The aim is to find, among 14 crystals that contain iron, a crystal with a density of 10.729 g/cm³, allowing 0.300 g/cm³. Calculations with r2SCAN in VASP are done for one candidate after another. We start from the mean atomic mass of the candidates, which is known and listed here.

| candidate | mean atomic mass (u) |
|---|---|
| La2FeO4 (Fmmm) | 57 |
| Mg3FeSi2O8 (Pmc2_1) | 22 |
| Sc2FeRuO6 (R3) | 34 |
| FeCo2Si (Heusler) | 50 |
| Fe2Ni4Ir3 (Imm2) | 103 |
| AlGaFe2Co4 (P4/nmm) | 56 |
| FePO4 (P6_422) | 25 |
| TaFeSb (half-Heusler) | 120 |
| La2TiFeO6 (Amm2) | 48 |
| FePd3 (Cu3Au type) | 94 |
| Fe3Ni7PdPt (Pmmm) | 73 |
| Fe2B (I4/mcm) | 41 |
| FeNi (P4/mmm) | 57 |
| Ti2FeNiO6 (R3) | 31 |

Earlier results give a useful pointer here: among crystals that contain iron, those with a higher mean atomic mass tend, in most cases, to have a higher density as well.

Starting with La2TiFeO6, we obtain a density of 4.049 g/cm³.

Since the value is too low, we move to a crystal with a higher mean atomic mass, namely TaFeSb at 120 u. Its result is 11.500 g/cm³.

Fitting a straight line to the last two results places the target at a mean atomic mass of about 113 u. Among those left, Fe2Ni4Ir3 with 103 u comes closest, and the calculation returns 13.850 g/cm³.

The result for Fe2Ni4Ir3 moved away from the target, against the rule of thumb, so the mean atomic mass is evidently not all that matters. The search continues. As the value is too high, the next candidate should have a lower mean atomic mass. For Fe3Ni7PdPt, with 73 u, the calculation gives 10.346 g/cm³.

As the value is too low, the next candidate should have a higher mean atomic mass. For FePd3, with 94 u, the calculation gives 10.807 g/cm³.

This crystal is therefore the one being looked for, and the search stops.